r2SCAN calculations in VASP 6.6.1 are used to identify, among 12 crystals that contain fluorine, a crystal whose maximum zone-centre phonon frequency without LO shift equals 477.8 cm⁻¹ within 20.0 cm⁻¹. One candidate is calculated at a time.

The candidates are listed below together with their known mean atomic masses.

```
candidate,structure,mean atomic mass (u)
K2CaF4,I4/mmm,27.8
BaCdSbF,P4/nmm,97.6
Rb2VF6,Fm-3m,37.3
TlF,rock salt,111.7
KBiF4,R-3m,54.0
RbCaF3,cubic perovskite,36.5
CaF2,fluorite,26.0
Rb2MnF6,Fm-3m,37.8
CsBiF4,R-3m,69.6
Sr2Ti2Sb2OF2,I4/mmm,63.2
Rb3TeF,Pm-3m,80.6
K2PdF6,Fm-3m,33.2
```

Earlier results for crystals that contain fluorine show that a higher mean atomic mass mostly goes with a lower maximum zone-centre phonon frequency without LO shift, and this trend is used to guide the choice of candidates.

A value of 191.0 cm⁻¹ is obtained for Rb3TeF, the first candidate. The result lies below the target, and the next candidate is therefore RbCaF3, whose mean atomic mass is lower at 36.5 u. A value of 431.5 cm⁻¹ is obtained. The target is estimated at a mean atomic mass of about 28.0 u by a straight line through the last two points, and K2CaF4, with 27.8 u, is the closest remaining choice. It gives 483.0 cm⁻¹. This crystal is therefore the one sought, and the search was ended after three runs.